Among 12 crystals of space group R3, which one reaches a formation energy of −0.84 eV/atom within 0.10 eV/atom? r2SCAN calculations in VASP test one candidate at a time.

The mean nearest-neighbour distance of each candidate is known from earlier calculations and is listed below.

```
candidate    mean nearest-neighbour distance (Å)
TaCr3Si4                                  2.3428
Y2GaInO6                                  2.0796
LaSc2AlO6                                 2.0004
MgCdWGeO6                                 1.9483
MgCdSn2O6                                 2.0684
Mg2Ge2N3Cl3                               2.0983
ScIn5N6                                   2.1401
Be4CdAu3                                  2.4516
MgCdGeSnO6                                1.9689
AlGa3Se6                                  2.5265
ZnCd5Se4S2                                2.5066
FeRuBi2O6                                 2.0791
```

Among crystals of space group R3, a larger mean nearest-neighbour distance has mostly gone with a higher formation energy in earlier results, and the search uses this as a guide. First comes MgCdSn2O6. Its formation energy is −2.00 eV/atom. This is too low, so the next candidate has a larger mean nearest-neighbour distance: TaCr3Si4, at 2.3428 Å. It gives −0.12 eV/atom. The value is too high. With a smaller mean nearest-neighbour distance of 2.1401 Å, ScIn5N6 is next and gives −0.42 eV/atom. This is too high, so the next candidate has a smaller mean nearest-neighbour distance: FeRuBi2O6, at 2.0791 Å. It gives −1.28 eV/atom. A linear estimate from the last two results points to a mean nearest-neighbour distance of about 2.1103 Å. The closest remaining candidate is Mg2Ge2N3Cl3, at 2.0983 Å, which gives −0.79 eV/atom. The result lies within the tolerance, so this crystal is the one sought. The search took five runs.